We search 14 crystals of space group C2/m for a mean nearest-neighbour distance of 2.1313 Å, allowing a deviation of 0.0300 Å. The calculations, one candidate at a time, use PBE in the unnamed plane-wave code. To guide the choice, the table below lists the mean atomic mass of each candidate, which is already known.

\begin{tabular}{lr}
\hline
candidate & mean atomic mass (u) \\
\hline
ZnCd3O4 & 58 \\
VCrPt4 & 147 \\
MnCr2AuO4 & 52 \\
WMo3N4 & 66 \\
Mg2PdPt & 88 \\
HfTa2CrW2 & 160 \\
ZrHfCN & 74 \\
MgSnO3 & 38 \\
FeNi2B3 & 34 \\
Al4Cu3 & 43 \\
Cs4NbBiBr4Cl8 & 80 \\
TiTa2CrW2 & 138 \\
Zn6CdO7 & 44 \\
ZrTa2CrW2 & 145 \\
\hline
\end{tabular}

The choice of candidates is guided by earlier results for crystals of space group C2/m, in which a higher mean atomic mass mostly comes with a larger mean nearest-neighbour distance.

We begin the search with FeNi2B3, obtaining a mean nearest-neighbour distance of 1.9570 Å.

Since we are below the target, the next candidate should have a higher mean atomic mass. We choose ZnCd3O4, whose mean atomic mass is 58 u, and get 2.2697 Å.

A straight line through the last two results puts the target at a mean atomic mass of about 47 u. Of the candidates left, Zn6CdO7 is closest, at 44 u. It gives 2.1342 Å.

This crystal is therefore the one we were looking for, and the search ends here.